### SiGeSn2 (P-4m2): in-plane stress against biaxial strain in the (001) plane

Which biaxial strain in the (001) plane brings the in-plane stress of SiGeSn2 (P-4m2) to 0.87 GPa? We accept results within 0.09 GPa. Each run is done with GPAW at the PBE+D3 level. Only the settings -1, -0.5, +0.5 and +1 % are available for runs.

Starting point: -1 %. This gives -0.92 GPa. The search stands at a value that is too low. It is known that more stretching needs more tensile stress. Following that, the next setting is -0.5 %. It gives -0.44 GPa. The last two runs suggest, by a straight line, a setting of about +0.86 %. The closest we can use is +1 %. It gives 0.83 GPa. The result falls within the tolerance. The search is done, with three runs in total.